The biaxial strain in the (10-10) plane is sought at which the mean nearest-neighbour distance of Zr (hcp) comes to 3.0632 Å, within 0.0070 Å. The mean nearest-neighbour distance is calculated with PET-OMat-S in UPET 0.3.1. Only the settings -3, -1.5, 0, +1.5 and +3 % are available for calculation.

First result, at 0 %, is 3.1822 Å.
The value is too high. Given that stretching a crystal usually moves its atoms apart, the appropriate next setting is -3 %. The run with -3 % gives 3.0601 Å.
This is close enough to the target, and the search ends here after two runs.